**Tuning the density of Ag (fcc) through the share of Ag replaced by Au**

The aim of this part of the work was to locate the share of Ag replaced by Au for which the density of Ag (fcc) equals 17.83 g/cm³ within a tolerance of 0.40 g/cm³. The calculations were carried out with MACE-MPA-0 in MACE 0.3.16. Since runs are possible only at 0, 25, 50, 75 and 100 %, the answer is restricted to these values.

The first calculation, at 50 %, gives 14.09 g/cm³. This value is too low, and since a single run does not show in which direction to proceed, a second calculation was performed at 0 %, giving 9.94 g/cm³. A straight line through the last two results reaches the target at about 95 %. The nearest available setting is 100 %, which gives 18.09 g/cm³. The result is thus within the tolerance, and the search concluded after three runs in total.